**Ni3P2O8 (P2_1/c): the pressure needed for a target lattice parameter c**

The aim is the pressure at which the lattice parameter c of Ni3P2O8 (P2_1/c) comes to 9.972 Å, within 0.010 Å. The runs use PBEsol in VASP. Only the settings 0, 3, 6 and 9 GPa can be computed.

The first run, at 0 GPa, gives 10.062 Å.

The current value is too high, and pressure usually shortens the lattice parameters. This points to 6 GPa as the next setting. It gives 9.897 Å.

Drawing a straight line through the last two points puts the target near 3.3 GPa. At 3 GPa, the nearest available setting, the value is 9.976 Å.

This matches the target within the tolerance. The search ends here, after three runs.